# Finding the biaxial strain in its plane that gives BiSbTeSe2 (single layer) a chosen band gap

For BiSbTeSe2 (single layer), the question is which biaxial strain in its plane gives a band gap of 1.047 eV within 0.010 eV. It is answered with r2SCAN calculations, run in VASP. Only the settings -2, -1, 0, +1 and +2 % are available for runs.

A first run is made at 0 %. It gives 1.106 eV. With the result too high and only one point so far, a second run at -1 % is needed. It yields 1.169 eV. Following a straight line through the last two runs, the target lies near +0.9 %. The next run uses +1 %, the nearest setting, and gives 1.044 eV. The target, 1.047 eV, is reached within the tolerance, so the search ends.